Strain along [010] under uniaxial stress required for a target volume per atom in HfTiGe2 (Cmmm)

To find at which strain along [010] under uniaxial stress the volume per atom of HfTiGe2 (Cmmm) comes to 17.175 Å³, within 0.030 Å³, we ran calculations with vdW-DF-C09 in SIESTA. Calculations can be run only at the following settings: -1.5, 0, +1.5 and +3 %.

The search begins at −1.5 %. The result is 17.071 Å³.

The value so far is too low. Since stretching a crystal usually gives it more volume, the next run moves to 0 %, which gives 17.233 Å³.

The target of 17.175 Å³ falls between the results of neighbouring settings −1.5 % and 0 %. Neither of these is within the tolerance, and there is no setting in between, so the search stops here. The closer of the two is 0 %, with 17.233 Å³. On a straight line between the two results, 17.175 Å³ would be reached at about −0.5 %.